Target: a minimum direct gap of 0.51 eV for InCu7O4 (C2/m), within 0.01 eV. Variable: biaxial strain in the (001) plane. Method: r2SCAN in the unnamed code. Runs can be made only at -3, -2, -1 and 0 %. Settings in between cannot be run.

At 0 %, the first run gives 0.70 eV. A value that is too high at an end setting leaves one direction open. The search takes that direction. -2 % gives 0.51 eV. This lies within the tolerance. The search ends.